# The density of states near the Fermi level of VPt2 (Immm) as a function of thickness of a film with (001) faces

We look for the thickness of a film with (001) faces at which the density of states near the Fermi level of VPt2 (Immm) reaches 1.019 states/eV per atom, within 0.030 states/eV per atom, using r2SCAN in VASP. Structural relaxation was done separately, with PBE. Only the settings 4.2, 8.4, 12.6 and 16.8 Å are available for runs.

First, at 8.4 Å: 1.248 states/eV per atom.

Too high so far. To find the right direction, a second run at 16.8 Å is made, giving 1.001 states/eV per atom.

That is close enough to the target of 1.019 states/eV per atom, and the search stops here.